### Matching a target band gap within a set of crystals of space group Fm-3m

We search 10 crystals of space group Fm-3m for a band gap of 5.1 eV, within 0.2 eV, and calculate the band gap for one candidate at a time with HSE06 in VASP. Before these calculations, we relax the crystal structures with PBE.

For every candidate, the mean atomic mass is already known. The table shows these values.

| candidate | mean atomic mass (u) |
|---|---|
| Cs2ScInF6 | 54.0 |
| K2NiF6 | 27.9 |
| ScPb2SbO6 | 67.7 |
| CsTlI3 | 143.6 |
| KLaTi2O6 | 37.0 |
| ScPb2BiO6 | 76.4 |
| Cs2AgBiCl6 | 79.5 |
| ScPb2AsO6 | 63.0 |
| Na2TiCl6 | 34.1 |
| Cs2InAuBr6 | 105.7 |

To choose the next candidate, I rely on earlier results for crystals of space group Fm-3m: those with a higher mean atomic mass mostly have a smaller band gap.

The first candidate is ScPb2AsO6, and its band gap is 4.3 eV. This is below the target, so we pick a crystal with a lower mean atomic mass next: Cs2ScInF6, with a mean atomic mass of 54.0 u. It gives 5.2 eV. This matches 5.1 eV within the tolerance, so the search ends here after two runs.